**Matching a wanted volume per atom among crystals that contain cadmium**

This section looks for one among 11 crystals that contain cadmium with a volume per atom of 31.8 Å³, within 0.6 Å³. Candidates are calculated one at a time with PET-OMAD-S in UPET.

The table lists each candidate with its mean atomic mass, which is already known.

| candidate | mean atomic mass (u) |
|---|---|
| Zn6Cd2SeS7 (Cm) | 57.5 |
| CdCu4HgSn2Te8 (Amm2) | 114.1 |
| Cd6SeS5 (P-3m1) | 76.1 |
| CdHg2Te3 (Cm) | 149.4 |
| CdAuGe8 (Cmmm) | 89.0 |
| Be3CdSe2S2 (P3m1) | 45.2 |
| Mg2CdAsP (Pmm2) | 53.4 |
| MgCd2SeS2 (P3m1) | 65.4 |
| Cd5Te4S (R3m) | 110.5 |
| Mg2Cd2SeS3 (Cmmm) | 56.1 |
| Mg2CdHg2Te5 (C222_1) | 120.0 |

Earlier work on crystals that contain cadmium gives a rule. A higher mean atomic mass mostly means a larger volume per atom. The search follows this rule.

The search starts with MgCd2SeS2. It gives 25.1 Å³. This falls short of the target. The next crystal, Cd5Te4S, has a higher mean atomic mass of 110.5 u. Its result is 32.2 Å³. The value is close enough to 31.8 Å³. This crystal is therefore the answer.